**Volume per atom of Ni3PtSi2Ge2 (Pm) as a function of biaxial strain in the (100) plane**

This section determines the biaxial strain in the (100) plane for which the volume per atom of Ni3PtSi2Ge2 (Pm) is 13.94 Å³ within 0.01 Å³. All runs use PBE in VASP. Runs are available at 0, +0.5, +1 and +1.5 % and at no intermediate or further settings.

The first run, at 0 %, gives 13.79 Å³. Because stretching a crystal usually gives it more volume, a value that is too low indicates which side to search. The next setting was +0.5 %, and the result was 13.86 Å³. A linear estimate based on the last two runs gives +1.07 %. This is rounded to the nearest available setting, +1 %, which gives 13.94 Å³. This is within the tolerance, so the search ends after three runs.

The following table gives every run described above, in the order performed.

\begin{tabular}{lr}
\hline
strain (\%) & volume per atom (Å³) \\
\hline
0 & 13.79 \\
0.5 & 13.86 \\
1 & 13.94 \\
\hline
\end{tabular}